A crystal with a given work function among films that contain phosphorus

Search over 12 films that contain phosphorus for a work function of 4.907 eV within 0.070 eV. Method: PBE in Quantum ESPRESSO, one candidate per run. The table lists the mean nearest-neighbour distance of every candidate, as known from earlier calculations.

| candidate | crystal structure | film | mean nearest-neighbour distance (Å) |
|---|---|---|---|
| Cr2AsP(010) | – | 7 Å, P at the surface | 2.38 |
| WP2(010) | Cmc2_1 | 5.6 Å | 2.32 |
| Nb4PBr(110) | P4mm | 9.5 Å | 2.60 |
| Ir2P(111) | – | 10 Å, Ir at the surface | 2.39 |
| LiGaCuPTe(110) | – | 10 Å, Cu at the surface | 2.48 |
| MoP2(100) | C2/m | 11.2 Å | 2.41 |
| HfMoP2(010) | Imm2 | 5.1 Å | 2.45 |
| B3PN2(010) | Cm | 8.0 Å | 1.48 |
| ReP3(001) | Pnma | 7.8 Å | 2.30 |
| TaNbP2(010) | Cm | 6.7 Å | 2.46 |
| CsFeMoP2(100) | I-4m2 | 5.9 Å | 2.55 |
| Cs2ZrAsP(010) | Immm | 5.3 Å | 2.93 |

Earlier results for films that contain phosphorus show that those with a larger mean nearest-neighbour distance mostly have a smaller work function. This guides the choice.

The first run, for TaNbP2(010), gives 4.735 eV. Too low. Next is Ir2P(111), whose mean nearest-neighbour distance is smaller (2.39 Å). Result: 4.955 eV. The result meets 4.907 eV within the tolerance, and this crystal is the one looked for.